The question was which of these 12 crystals that contain iodine has a volume per atom of 34.78 Å³, give or take 0.50 Å³. I ran the candidates one by one with PET-OMat-S in UPET 0.3.1.

Here are the candidates with their known mean atomic masses:

| candidate | structure | mean atomic mass (u) |
|---|---|---|
| Na3AgI4 | P-43m | 85.56 |
| PbIBr | P4/nmm | 138.00 |
| In2Ag2IBr2Cl | P4mm | 95.94 |
| TlI | Cmcm | 165.64 |
| Li2CuI3 | P-3m1 | 76.35 |
| Li2AlInI6 | Fm-3m | 91.71 |
| Na3SI | Pm-3m | 45.59 |
| NaI | rock salt | 74.95 |
| ScSnSe2I | I-4m2 | 89.70 |
| Rb2HgPdI6 | I4/mmm | 123.93 |
| CdAg2I4 | I-42m | 119.39 |
| K2LiSbI6 | Fm-3m | 96.83 |

Among crystals that contain iodine, a higher mean atomic mass mostly goes with a larger volume per atom. That guides the choice here. I started with K2LiSbI6, which gave 42.91 Å³. The result was above the target. So I went to a lower mean atomic mass and chose Na3SI (45.59 u). That gave 30.22 Å³. Drawing a straight line through the last two points gives a mean atomic mass of roughly 64.00 u. NaI, at 74.95 u, is the nearest one left. It gave 34.94 Å³. This one fits, so I stopped here.